Among 11 crystals that contain lead, the task is to find one with a minimum direct gap of 2.70 eV, within 0.10 eV. The minimum direct gap is calculated with PBEsol in Quantum ESPRESSO, one candidate at a time.

Previous calculations provide the formation energy for all candidates, summarised here.

```
candidate,structure,formation energy (eV/atom)
NbInPb2O6,Amm2,-1.817
Cd3PbSe4,R3m,-0.470
HfTiPb2O6,Imm2,-2.490
Pb5Te3Se2,R-3m,-0.435
Sn2Pb4Sb2O13,Imm2,-1.466
Pb3Se2S,P-3m1,-0.546
BaZrPb2O7,Imma,-1.911
SrTiSnPbO6,Pmmm,-2.341
TiSnPb2O6,Fm-3m,-1.893
CdSnPbS3,P3m1,-0.512
Ru2Pb3,P-4c2,0.288
```

The selection is guided by a trend seen in earlier results for crystals that contain lead: a higher formation energy mostly comes with a smaller minimum direct gap.

1. First, Pb3Se2S is calculated, giving 0.18 eV.
2. This is too low, so the next candidate has a lower formation energy: SrTiSnPbO6, whose formation energy is -2.341 eV/atom. It gives 2.74 eV.

That value is close enough to 2.70 eV, so this crystal is the one sought, found after two runs.